The search concerns 11 films with (110) faces. The aim is to find one with an electron affinity of 4.8 eV ± 0.1 eV, calculating the candidates one at a time with HSE06@PBE in GPAW 26.7.0. The structures used here are those obtained by relaxation with PBEsol. For each candidate, the band gap is already available from previous calculations.

```json
[
  {"candidate": "CdSe(110)", "crystal structure": "–", "film": "9 Å, Se at the surface", "band gap (eV)": 2.155},
  {"candidate": "Si3GeC2(110)", "crystal structure": "C222_1", "film": "9.1 Å", "band gap (eV)": 0.954},
  {"candidate": "AlN(110)", "crystal structure": "–", "film": "11 Å, Al at the surface", "band gap (eV)": 3.861},
  {"candidate": "GeSe2(110)", "crystal structure": "I-42d", "film": "10.2 Å", "band gap (eV)": 2.303},
  {"candidate": "AgGaS2(110)", "crystal structure": "I-42d", "film": "12.0 Å", "band gap (eV)": 2.747},
  {"candidate": "RbInS2(110)", "crystal structure": "I-42d", "film": "10.4 Å", "band gap (eV)": 3.117},
  {"candidate": "LiAsSe2(110)", "crystal structure": "C2/m", "film": "16.2 Å", "band gap (eV)": 0.491},
  {"candidate": "GaAs(110)", "crystal structure": "zinc blende", "film": "8.0 Å", "band gap (eV)": 1.578},
  {"candidate": "SiGe(110)", "crystal structure": "zinc blende", "film": "7.9 Å, H-capped", "band gap (eV)": 1.844},
  {"candidate": "Mg3Te2S(110)", "crystal structure": "–", "film": "12 Å, S at the surface", "band gap (eV)": 1.274},
  {"candidate": "Al2O3(110)", "crystal structure": "C2/m", "film": "11.3 Å", "band gap (eV)": 4.458}
]
```

Earlier results for films with (110) faces show that those with a larger band gap mostly have a smaller electron affinity. This guides the choice. The search starts with GaAs(110), which gives 3.7 eV. The value lies below the target. Next comes LiAsSe2(110), which has a smaller band gap, namely 0.491 eV, and gives 4.8 eV. This crystal is the one sought, and the search ends.